Target: a lattice parameter c of 14.403 Å for Ni2PtSi2Ge (Pmm2), within 0.007 Å. The setting varied is pressure, and each run is carried out with PBEsol in VASP. Calculations can be carried out only at 0, 4, 8 and 16 GPa, so any answer is restricted to these settings.

We start at 0 GPa, which gives 14.476 Å. At this point the result is too high. It is known that pressure usually shortens the lattice parameters, so the search moves to 8 GPa, obtaining 14.399 Å. That is within the tolerance of the target value, and no further runs are needed.